I want to find, among 9 crystals that contain indium, one with a Debye temperature of 86 K, within 7 K. I compute the candidates one after another with PET-OMat-S in UPET. From earlier calculations I already have the mean nearest-neighbour distance for every candidate:

| candidate | mean nearest-neighbour distance (Å) |
|---|---|
| Mn3InC (Pm-3m) | 2.121 |
| GaIn3As4 (Amm2) | 2.591 |
| LuIn3C3 (P6_3/mmc) | 2.318 |
| In2AuSb3 (Imm2) | 2.753 |
| In4BiSbP2 (Pmm2) | 2.697 |
| Nb15In (Pm-3m) | 2.851 |
| AlIn2SbAs2 (Cm) | 2.594 |
| AlIn2P2N (P3m1) | 2.301 |
| GaIn2P3 (I-4m2) | 2.493 |

For crystals that contain indium, earlier results show the mean nearest-neighbour distance and the Debye temperature mostly moving in opposite directions: a larger mean nearest-neighbour distance, a lower Debye temperature. I choose the candidates with this in mind. The first candidate is Mn3InC, which gives 391 K. With the result above the target, I go to a larger mean nearest-neighbour distance and calculate In2AuSb3 (2.753 Å). It gives 83 K. With this crystal the target is met, and I end the search after two runs.